Our target is a net spin moment per atom of 1.273 μB for MnNi2Pt (Pmm2), with a tolerance of 0.005 μB. The setting we vary is the biaxial strain in the (001) plane, and each run uses PBEsol in VASP 6.6.1. Calculations are available only at the following settings: -2, -1, 0, +1 and +2 %.

Our first setting is 0 %. The result is 1.247 μB. The value is too low. With only one run we cannot tell the direction, so we try +2 % next and get 1.287 μB. Fitting a straight line to the last two runs places the target at about +1.3 %. We take +1 %, the nearest available setting, which yields 1.272 μB. The result is within the tolerance, which ends the search.